There are 11 crystals of the Cu3Au type to choose from. We want a maximum zone-centre phonon frequency without LO shift of 154.89 cm⁻¹, with a tolerance of 5.00 cm⁻¹. UPET computes one candidate at a time with PET-OMAD-S.

The table below lists the known mean atomic mass of each candidate.

| candidate | mean atomic mass (u) |
|---|---|
| NaHg3 | 156 |
| LuGa3 | 96 |
| TiZn3 | 61 |
| MgIn3 | 92 |
| YSn3 | 111 |
| AuPt3 | 196 |
| CdAg3 | 109 |
| MgPd3 | 86 |
| LaSn3 | 124 |
| HfAl3 | 65 |
| TiRh3 | 89 |

Among crystals of the Cu3Au type, a higher mean atomic mass mostly goes with a lower maximum zone-centre phonon frequency without LO shift. Earlier results show this. We use it to pick the next candidate.

The first candidate is TiZn3. Its maximum zone-centre phonon frequency without LO shift comes out as 252.16 cm⁻¹.

Too high. The next candidate needs a higher mean atomic mass. We take LaSn3, at 124 u. The result is 139.31 cm⁻¹.

A straight line through the last two results puts the target at a mean atomic mass of about 115 u. Among those left, YSn3 comes nearest, at 111 u. It gives 151.46 cm⁻¹.

This matches the target of 154.89 cm⁻¹. The crystal sought is found after three runs.